This section searches 12 crystals of two elements for a crystal with a volume per atom of 15.5 Å³, allowing a deviation of 0.3 Å³. Calculations with MS-PBEl in VASP are carried out for one candidate after another.

Each candidate's mean atomic mass is known beforehand and appears in the following table.

```
candidate         mean atomic mass (u)
NbS (I4_1md)                      62.5
MoO2 (P4_2/mnm)                   42.6
Al2O3 (R-3c)                      20.4
SiO2 (Pa-3)                       20.0
TiN (rock salt)                   30.9
V2Al (I4/mmm)                     43.0
AuSn4 (Ccce)                     134.4
TaB (rock salt)                   95.9
V2In (I4/mmm)                     72.2
AlNi (CsCl type)                  42.8
Co3As (Pm-3n)                     62.9
Ru3As (Pm-3n)                     94.5
```

The choice is guided by earlier results for crystals of two elements, in which a higher mean atomic mass was mostly accompanied by a larger volume per atom.

1. The first calculation is made for AuSn4 and yields 25.2 Å³.
2. The value exceeds the target. The next choice is NbS, which has a lower mean atomic mass of 62.5 u, and the calculation gives 15.5 Å³.

Since this result is within the tolerance of the target value, the search among the candidates is complete.